# Finding the shear strain between [1-100] and [11-20] at which BN (wurtzite) reaches a given minimum direct gap

The task is to determine at which shear strain between [1-100] and [11-20] the minimum direct gap of BN (wurtzite) comes to 9.825 eV within 0.020 eV. Each run is an HSE06 calculation in the unnamed plane-wave code. In this exercise the calculations can be carried out only at the settings 0, +1.12, +2.25 and +3.38 %, so the answer must be chosen from among these values.

Our first run is made at 0 %, and it gives 10.013 eV. With the first setting taken from one end of the range, the value it gives is too high, and so the search can only continue in one direction. Moving on to +2.25 %, we obtain 9.816 eV. This is within the tolerance of the target, so the search ends here.